Find the biaxial strain in the (001) plane for which the volume per atom of CuWO4 (P-1) is 10.997 Å³, to within 0.020 Å³. The volume per atom comes from r2SCAN calculations in VASP. The available settings are -1.2, 0, +1.2 and +2.4 %. There are no runs at any other setting.

At 0 %, the result is 11.130 Å³. We know that stretching a crystal usually gives it more volume. With the current value too high, that points to -1.2 %, and the run there gives 11.002 Å³. That is within the tolerance, so the search stops here.